# Matching a required shear modulus within a set of crystals of space group Pmn2_1

Calculations with PET-OMAD-S in UPET 0.3.1 were run on one candidate at a time to find which of 13 crystals of space group Pmn2_1 had a shear modulus of 61.8 GPa, within 4.0 GPa. Values of volume per atom for each candidate, taken from earlier calculations, were as follows.

```json
[
  {"candidate": "Hf2TiNbN4", "volume per atom (Å³)": 10.64},
  {"candidate": "LiCuI2", "volume per atom (Å³)": 28.76},
  {"candidate": "LiCuCl2", "volume per atom (Å³)": 19.18},
  {"candidate": "ZrHfN", "volume per atom (Å³)": 15.28},
  {"candidate": "LuHO2", "volume per atom (Å³)": 10.85},
  {"candidate": "ZrTiSi2", "volume per atom (Å³)": 15.90},
  {"candidate": "LiCuBr2", "volume per atom (Å³)": 23.01},
  {"candidate": "Cd2TeS", "volume per atom (Å³)": 29.05},
  {"candidate": "GaAgHg2S4", "volume per atom (Å³)": 23.06},
  {"candidate": "Si6GeSn4C", "volume per atom (Å³)": 22.39},
  {"candidate": "Pt2SiGe", "volume per atom (Å³)": 15.50},
  {"candidate": "GaHO2", "volume per atom (Å³)": 7.85},
  {"candidate": "AuRhGe2", "volume per atom (Å³)": 16.25}
]
```

The choice was guided by earlier results for crystals of space group Pmn2_1: in most of them, a larger volume per atom came with a lower shear modulus.

GaAgHg2S4 was calculated first and gave 17.9 GPa.

Being too low, the value called for a crystal with a smaller volume per atom. AuRhGe2, at 16.25 Å³, was chosen and gave 44.7 GPa.

A straight line through the last two results gave about 11.90 Å³ for the volume per atom at the target. The candidate left closest to this was LuHO2, at 10.85 Å³, and it gave 59.6 GPa.

This crystal was within the tolerance of the target, and the search ended after three runs.